We look for the strain along [001] under uniaxial stress at which the density of ZrTiN2 (P2/m) reaches 6.32 g/cm³, within 0.01 g/cm³, and answer this with MACE-MPA-0 calculations in MACE. We restrict the search to -1.2, 0, +1.2 and +2.4 %, since the setup allows runs at these settings only.

We start at -1.2 % and get 6.36 g/cm³.

The last run leaves the value too high. It is known that stretching a crystal usually lowers its density. Accordingly, the next run takes 0 %, giving 6.33 g/cm³. The result matches 6.32 g/cm³ within the tolerance, and the search stops after two runs.